## Selecting crystals of space group R3 by their Debye temperature

The aim was to find which of 11 crystals of space group R3 has a Debye temperature of 575 K, within 10 K. Candidates were calculated one after another using SevenNet-0 in SevenNet. Each candidate is listed below with its known mean atomic mass.

```
candidate,mean atomic mass (u)
Mg2ZrGeO6,31
MgZn3Cd2O6,45
LuAlGa2O6,44
Ti2FeNiO6,31
Li7TiO6,14
LiZr2BiO6,49
MgHfCdGeO6,48
Li2Ta3NbAg2O12,53
Mg2HfGeO6,40
ScAlO3,24
MgZnSn2O6,42
```

Earlier results for crystals of space group R3 show that those with a higher mean atomic mass mostly have a lower Debye temperature. This trend guides the choice of candidates.

1. The first candidate was MgZn3Cd2O6, with a Debye temperature of 335 K.
2. To raise the result, the next candidate needed a lower mean atomic mass. ScAlO3, with 24 u, gave 737 K.
3. To lower the result, the next candidate needed a higher mean atomic mass. Mg2HfGeO6, with 40 u, gave 520 K.
4. The value was too low. The next candidate, Mg2ZrGeO6, has a lower mean atomic mass of 31 u, and it gave 578 K.

It is therefore the crystal that was looked for. The search required four runs.